Finding the biaxial strain in the (001) plane that gives Si2GeSnO8 (Pm) a chosen volume per atom

For Si2GeSnO8 (Pm), we search for the biaxial strain in the (001) plane that brings the volume per atom to 9.46 Å³, allowing a deviation of 0.01 Å³. All runs use SevenNet-l3i5+D3(BJ) in SevenNet 0.13.0. Only the following settings are available for runs: -1.5, -0.75, 0, +0.75 and +1.5 %.

We begin at 0 % and obtain 9.33 Å³. Here stretching a crystal usually gives it more volume. With the value so far too low, that places the next run at +1.5 %, and the result there is 9.46 Å³. The result at +1.5 %, 9.46 Å³, is close enough to 9.46 Å³, and we stop after two runs.